Runs with PBE in GPAW determine at which biaxial strain in the (001) plane the band gap of HfTi2GeO8 (P2) comes to 2.57 eV, within 0.01 eV. Geometries come from a prior relaxation with r2SCAN. Runs are possible only at the following settings: -1.2, 0, +1.2 and +2.4 %.

First run at -1.2 %: 2.77 eV.

Run one, at the limit of the range, gave too high a value, which leaves the settings on one side. Of these, +1.2 % is next and yields 2.57 eV.

That meets the target: +1.2 %, with 2.57 eV.